### Search over pressure for a target lattice parameter c in AlGaIn2S6 (R3)

For AlGaIn2S6 (R3), we searched for the pressure at which the lattice parameter c equals 17.00 Å to within 0.02 Å, using PBE as implemented in VASP. The setting can take only the values 0, 1, 2 and 4 GPa, and no other values were available for the calculations.

A first run at 0 GPa gives 17.17 Å.

At this point the value is too high. It is known that pressure usually shortens the lattice parameters. Following this, we chose 1 GPa, which gives 17.08 Å.

A straight line through the last two runs reaches the target at about 1.9 GPa. The nearest available setting is 2 GPa, which gives 16.99 Å.

That result lies within the tolerance, so the search stops after three runs.